### Effect of biaxial strain in the (0001) plane on the mean nearest-neighbour distance of AlGa5N6 (P31m)

The biaxial strain in the (0001) plane at which AlGa5N6 (P31m) attains a mean nearest-neighbour distance of 1.947 Å, within 0.001 Å, is sought through calculations with PBE in VASP. Values exist only at -0.75, 0, +0.75 and +1.5 %, with no intermediate settings.

Initially, at 0 %, the value is 1.940 Å. The result is too low, and because stretching a crystal usually moves its atoms apart, the correction points toward +0.75 %. The run there gives 1.947 Å. The target is reached at +0.75 %, with 1.947 Å, after two runs.